### Finding the shear strain between [010] and [001] that gives VMnAg5 (Cm) a chosen mean nearest-neighbour distance

For VMnAg5 (Cm), I searched for the shear strain between [010] and [001] that gives a mean nearest-neighbour distance of 2.7589 Å within 0.0020 Å, using calculations with PBEsol in the unnamed code. My calculations are limited to the settings 0, +1.12, +2.25 and +3.38 %.

I started at 0 % and got 2.7993 Å. I began with the extreme setting, but the value it gave was too high. All remaining settings lay on one side of it. With +1.12 % I obtained 2.7892 Å. Since the change was in the right direction but too small, I continued to +2.25 % and got 2.7744 Å. The straight line through the two most recent points meets the target at about +3.4 %, so I chose +3.38 % as the nearest possible setting. This gave 2.7592 Å. Because this result is within the tolerance of the target, I did not need any further runs.